The aim is to find the pressure that brings the lattice parameter c of GaIn2Sb2As (P3m1) to 10.6971 Å, within a tolerance of 0.0200 Å. The calculations are carried out with PBE in VASP. The accessible settings are limited to 0, 1.5, 3, 4.5 and 6 GPa, and the answer is therefore confined to these values.

The initial run at 0 GPa returned 11.0102 Å. Given that pressure usually shortens the lattice parameters, a value that is too high indicates on which side the next setting should lie. Accordingly, 1.5 GPa was chosen and gave 10.8950 Å.

The last two results, joined by a straight line, indicate roughly 4.1 GPa. At 4.5 GPa, the closest setting, the result was 10.7079 Å. The result at 4.5 GPa, 10.7079 Å, falls within the tolerance. The target of 10.6971 Å was thus met after three runs.